# The minimum direct gap of AgP2 (P2_1/c) as a function of biaxial strain in the (001) plane

Calculations with PBEsol+D3, done in SIESTA 5.4.2, are used to find the biaxial strain in the (001) plane at which the minimum direct gap of AgP2 (P2_1/c) comes to 0.82 eV, within a tolerance of 0.01 eV. All geometries had been relaxed with PBEsol prior to the calculations reported here. For reference, the available settings are -2, -1, 0, +1 and +2 %, and no others.

At 0 %, the first calculation yields 0.72 eV.
That lies too low. To see how the value responds, a second run follows at -2 %, giving 0.82 eV.
The value is now close enough to 0.82 eV, and the search ends after two runs.